Which of 12 crystals that contain barium has a formation energy of −3.4070 eV/atom, within 0.1000 eV/atom? Candidates are calculated one by one, using PBEsol in SIESTA 5.4.2.

The volume per atom of each candidate is known from earlier calculations and is listed below.

```
candidate,structure,volume per atom (Å³)
BaSe,rock salt,35.3
BaZrO3,cubic perovskite,14.7
Ba2WPbO6,I4/m,16.0
Ba2TaAsO6,Fm-3m,14.2
BaSrTi2O6,Imm2,12.3
Ba2YCu3O7,Pmmm,13.1
BaSrZr2O6,Amm2,14.4
BaNi2GeAs,C2/m,19.2
Ba2HfPbO6,P4/mmm,15.2
BaPd4O8,R-3m,15.8
Ba2MgS3,P-3m1,26.8
Ba2TiNbS6,P-3m1,22.2
```

Earlier results for crystals that contain barium show that those with a larger volume per atom mostly have a higher formation energy. This guides the choice of candidates.

The first calculation, for Ba2YCu3O7, yields −1.9977 eV/atom. Since the value is too high, the search moves to a smaller volume per atom and takes BaSrTi2O6 (12.3 Å³), which yields −3.4037 eV/atom. The result lies within tolerance of the target of −3.4070 eV/atom, so the search closes with this crystal.